### Finding the biaxial strain in the (001) plane at which W2MoO9 (Cmmm) reaches a set in-plane stress

The task is to find the biaxial strain in the (001) plane at which W2MoO9 (Cmmm) has an in-plane stress of 8.03 GPa, within 0.90 GPa. The runs use PBEsol in VASP 6.6.1. Only the following settings are available: -2, -1, +1 and +2 %.

The first run, at -2 %, gives -9.92 GPa. So far the result is too low, and more stretching needs more tensile stress. This points to +1 % as the next setting. It gives 4.45 GPa. Drawing a straight line through the last two results puts the target at about +1.7 %, so +2 % is run next and gives 8.53 GPa. This is within the tolerance, so the search ends here.

For reference, here are all the runs in the sequence in which they were made.

```
strain (%)  in-plane stress (GPa)
-2                          -9.92
1                            4.45
2                            8.53
```